Tuning the transverse speed of sound of PbS (rock salt) through the share of S replaced by Te

I wanted to find the share of S replaced by Te at which PbS (rock salt) has a transverse speed of sound of 1.75 km/s (tolerance 0.01 km/s), so I ran UPET 0.3.1 with PET-OMAD-S at several settings. Of all the settings, only 0, 25, 50, 75 and 100 % are open to me for runs.

I started at 75 % and got 1.62 km/s. This was too low. To see which way the value moves, I ran 50 % as well and got 1.69 km/s. A straight line through the last two runs reaches the target at about 29 %. The nearest setting I could use was 25 %, and it gave 1.75 km/s. Close enough to the target, so I stopped here.